Finding a target minimum direct gap among crystals of space group C2

We look among 11 crystals of space group C2 for one with a minimum direct gap of 3.834 eV, within 0.200 eV. The minimum direct gap is calculated with LDA in CP2K, one candidate after another. The crystal structures used here had been relaxed beforehand with PBEsol. The known values of the mean atomic mass for all candidates are collected in the table below.

```
candidate     mean atomic mass (u)
AlB2BiO6                      35.4
YSc2Ga3N6                     39.3
SiC3O8                        16.0
YSc2Al3N6                     28.7
Na8Ti3SnO12                   26.6
ZrTi2O6                       31.4
YSc2In3N6                     50.6
Ga3In2N5                      50.9
SiO2                          20.0
YSc2B3N6                      24.6
Sc2Al2GaInN6                  34.4
```

For crystals of space group C2, earlier results indicate that the minimum direct gap is mostly smaller where the mean atomic mass is higher. The choice of candidates follows this trend. Our first calculation is for SiC3O8, and the result is 6.537 eV. We are above the target, so a crystal with a higher mean atomic mass comes next. For ZrTi2O6, with 31.4 u, the value is 3.731 eV. The result agrees with the target within the tolerance, so the search ends with this crystal.